Finding the biaxial strain in the (100) plane at which SiGe (Pmma) reaches a target mean nearest-neighbour distance

We want a mean nearest-neighbour distance of 2.399 Å for SiGe (Pmma), within 0.002 Å. The setting to change is the biaxial strain in the (100) plane. All runs are PBE calculations in VASP. The available settings are -3, -2, -1 and 0 %. Runs at any other setting are not possible.

At 0 %, the first run gives 2.409 Å.

The last run gives a value that is too high. The next setting follows from the fact that stretching a crystal usually moves its atoms apart. It is −2 %, and it gives 2.386 Å.

The linear estimate from the last two runs is about −0.9 %. The closest setting we can use is −1 %. There the result is 2.398 Å.

This meets the target. The search is over after three runs.